### Finding the share of La replaced by Y that gives La2O3 (P-3m1) a desired static permittivity

For La2O3 (P-3m1), the share of La replaced by Y is sought at which its static permittivity comes to 25.07, within 0.40, by means of r2SCAN calculations performed with the unnamed code. Calculations are available only at 0, 25, 75 and 100 %, so the answer can be given only in terms of these settings.

The first setting tried is 75 %, which gives 21.90. Since the result is too low and the direction of change is not yet known, a second run is carried out at 100 %, which yields 18.80.

Turning back, since the last step went the wrong way, the next run at 25 % gives 25.14. No further calculation is required, as this result already lies within the tolerance. Interpolation between the calculated points places the setting for exactly 25.07 at about 26.1 %.